The task: among 11 films with (010) faces, find a crystal with a work function of 4.51 eV, within 0.02 eV. GPAW with PBE calculates one candidate after another. The following table collects the mean nearest-neighbour distance of the candidates, as earlier calculations give it.

```
candidate     crystal structure                     film  mean nearest-neighbour distance (Å)
VWO4(010)                  Cmmm                   10.3 Å                                 1.95
HfPtSi(010)                Pnma                    3.9 Å                                 2.57
PdPtSi2(010)             Pmc2_1                   12.2 Å                                 2.42
TiTaSi4(010)             P2_1/m                    3.6 Å                                 2.46
CuAsS(010)                 Pnma                    3.8 Å                                 2.24
NiCu4Ag(010)                 Cm                    5.5 Å                                 2.54
W3Si5Ge(010)               Fmm2                    6.9 Å                                 2.53
NbWSi4(010)                   –  12 Å, Si at the surface                                 2.58
NbMo(010)                  Cmmm                   11.5 Å                                 2.74
Te(010)                   Pm-3m                    6.8 Å                                 3.07
PdRuGe2(010)             Pmn2_1                   17.4 Å                                 2.50
```

The choice follows a trend from earlier results for films with (010) faces: those with a larger mean nearest-neighbour distance mostly have a smaller work function.

1. The search starts with PdPtSi2(010), whose work function comes out as 4.74 eV.
2. Too high, so we pick a crystal with a larger mean nearest-neighbour distance, namely NbWSi4(010) at 2.58 Å. It yields 4.31 eV.
3. A linear estimate gives a mean nearest-neighbour distance of about 2.51 Å. PdRuGe2(010) comes nearest among the remaining candidates, with 2.50 Å, and its result is 4.69 eV.
4. A linear estimate from the last two results points to a mean nearest-neighbour distance near 2.54 Å. The closest remaining candidate is NiCu4Ag(010) (2.54 Å), which yields 4.61 eV.
5. The result lies above the target. We therefore turn to HfPtSi(010), whose mean nearest-neighbour distance of 2.57 Å is larger, and obtain 4.50 eV.

The crystal thus fulfils the condition, and the search ends after five runs.